## Choice of biaxial strain in the (11-20) plane for a target density in Nb2Co7WMo3 (R3m)

For Nb2Co7WMo3 (R3m), the density is to be brought to 10.35 g/cm³, within 0.01 g/cm³, by choice of biaxial strain in the (11-20) plane. Each run is a calculation with MACE-MPA-0 in MACE. The set of settings for which results can be obtained is limited to -0.75, 0, +0.75 and +1.5 %.

The first run, at 0 %, gives 10.45 g/cm³. The last result is too high, and stretching a crystal usually lowers its density. Accordingly, +1.5 % is tried next. It yields 10.27 g/cm³.

A line through the last two points meets the target at about +0.83 %. The run at +0.75 %, the nearest setting, yields 10.36 g/cm³. The deviation from the target 10.35 g/cm³ is within the tolerance. The search ends here.

The table below collects every run described so far, in the sequence in which they were performed.

| strain (%) | density (g/cm³) |
|---|---|
| 0 | 10.45 |
| 1.5 | 10.27 |
| 0.75 | 10.36 |